Using optB88-vdW in CP2K 2026.2, we look for the pressure at which TiWO4 (Cmmm) has a lattice parameter c of 2.869 Å, give or take 0.002 Å. We can only run the calculation at 0, 2, 4, 6 and 8 GPa.

The starting point is 0 GPa, with a result of 2.879 Å. So far the result is too high. We know that pressure usually shortens the lattice parameters, and that points the search toward 4 GPa. The run with 4 GPa gave 2.863 Å.

Following a straight line through the last two runs, the target falls at about 2.5 GPa. So the next run is at 2 GPa, the nearest available setting, giving 2.870 Å. This meets the target of 2.869 Å within the tolerance, so no further runs are needed.